Which value of the biaxial strain in the (10-10) plane brings Ga3NO3 (P6_3/m) to the wanted volume per atom

I wanted to find the biaxial strain in the (10-10) plane at which Ga3NO3 (P6_3/m) has a volume per atom of 12.876 Å³ (tolerance 0.030 Å³), so I ran UPET with PET-MAD-S 1.6 at several settings. Of all the settings, only -2.4, -1.2, 0, +1.2 and +2.4 % are open to me for runs.

My first run, at +1.2 %, gave 13.162 Å³.

The last result was too high, and since stretching a crystal usually gives it more volume, −1.2 % was the sensible next setting. That run gave 12.867 Å³.

That falls within the tolerance, so I did not need further runs. It took two runs in all.

Exactly 12.876 Å³ should be reached near −1.13 %, interpolating between the results.